Using GPAW with PBEsol, we looked for the pressure at which K2ScTlBr6 (Fm-3m) attains a mean nearest-neighbour distance of 2.8832 Å, accepting results within 0.0090 Å. Runs are available at 0, 2, 4 and 8 GPa and at no other settings.

Our first calculation was done at 0 GPa. It yields 2.9460 Å.
The value so far is too high. Since pressure usually brings the atoms closer together, the next run moved to 4 GPa, which gave 2.8364 Å.
From a straight line through the last pair of results, the target should be reached near 2.3 GPa. The nearest setting available to us is 2 GPa, and it yields 2.8826 Å.
This is close enough to 2.8832 Å to satisfy the tolerance, and the search stops at this point.